# Finding the pressure that gives CaLi2SiO4 (I-42m) a target lattice parameter a

At which pressure does the lattice parameter a of CaLi2SiO4 (I-42m) reach 5.0752 Å, within 0.0030 Å? We answer this with rigid-ion Morse calculations in LAMMPS. The choice of setting is limited to 0, 2.5, 5, 7.5 and 10 GPa.

First run: 0 GPa, giving 5.0893 Å. The current result is too high. It is known that pressure usually shortens the lattice parameters. This points to 5 GPa, which gives 5.0605 Å. Drawing a straight line through the last two results gives about 2.4 GPa. At 2.5 GPa, the nearest setting, the result is 5.0751 Å. This lies within the tolerance. The search stops here, after three runs.